# Finding a crystal with a given electron affinity among single layers that contain chlorine

The aim is to identify, among 10 single layers that contain chlorine, one with an electron affinity of 4.082 eV (within 0.080 eV), calculating candidates one after another with PW91 in GPAW 26.7.0. The mean nearest-neighbour distance of each candidate, known from earlier calculations, is listed in the following table.

```
candidate  mean nearest-neighbour distance (Å)
MgCl2                                    2.522
Mg3Br4Cl2                                2.601
Mg3Br5Cl                                 2.626
InCl3                                    2.558
MgCdCl4                                  2.557
YCl3                                     2.651
ZnCdCl4                                  2.522
Mg3BrCl5                                 2.539
BiCl3                                    2.751
CaCdCl4                                  2.686
```

In earlier results for single layers that contain chlorine, a larger mean nearest-neighbour distance usually came with a larger electron affinity. Candidates were selected with this in mind.

To begin, Mg3Br4Cl2 is taken, giving an electron affinity of 2.576 eV. Since the value falls short, a candidate with a larger mean nearest-neighbour distance comes next. That is BiCl3 (2.751 Å), which gives 4.513 eV. The value lies above the target. The search therefore moves to CaCdCl4, whose mean nearest-neighbour distance of 2.686 Å is smaller, and obtains 4.058 eV. This matches 4.082 eV within the tolerance, and the search ends with this crystal.